For GaCo (CsCl type), the question was which pressure would bring the volume per atom to 10.931 Å³, within 0.040 Å³. Runs with HISS in the unnamed plane-wave code were made to settle it. Runs could be carried out only at 0, 5, 10, 15 and 20 GPa, so the search was restricted to these settings.

The search started with a run at 10 GPa, which gave 10.741 Å³.

The result so far was too low. Since pressure lowers the volume per atom, the next run used 0 GPa, which gave 11.194 Å³.

Treating the last two results as lying on a straight line gave an estimate of about 5.8 GPa, so the next run was made at 5 GPa, yielding 10.955 Å³.

This fell within the tolerance, so the search was complete after three runs.